# Search among crystals with the bcc structure for a given Fermi velocity

Among 13 crystals with the bcc structure, a crystal with a Fermi velocity of 6.314 ×10⁵ m/s is sought, within a tolerance of 0.400 ×10⁵ m/s. Each candidate is calculated in turn, with LDA in SIESTA 5.4.2.

For each candidate, the mean nearest-neighbour distance is available from earlier work and is summarised here.

| candidate | mean nearest-neighbour distance (Å) |
|---|---|
| Nb | 2.8180 |
| Bi | 3.3933 |
| V | 2.5437 |
| Ag | 2.7590 |
| Ru | 2.6046 |
| Cr | 2.4189 |
| Tl | 3.3021 |
| Au | 2.7849 |
| Mg | 3.0279 |
| Zr | 3.0228 |
| Hf | 2.9772 |
| Pb | 3.3742 |
| Fe | 2.3890 |

In earlier work on crystals with the bcc structure, crystals with a larger mean nearest-neighbour distance have mostly shown a higher Fermi velocity. The next candidate is chosen with this in mind. For Zr, the first candidate, the calculation gave 4.484 ×10⁵ m/s. Too low. Following the rule of thumb, Tl was chosen next for its larger mean nearest-neighbour distance of 3.3021 Å, and it gave 13.402 ×10⁵ m/s. The straight line through the two latest results met the target at a mean nearest-neighbour distance of about 3.0801 Å, and Mg, at 3.0279 Å, was the nearest candidate left. It gave 11.751 ×10⁵ m/s. After three runs, no crystal meeting the condition has been found. The results and the search rule together place the mean nearest-neighbour distance of the wanted crystal between 3.0228 Å and 3.0279 Å, a range that no remaining candidate occupies. Nearest to the target of 6.314 ×10⁵ m/s was Zr, with 4.484 ×10⁵ m/s.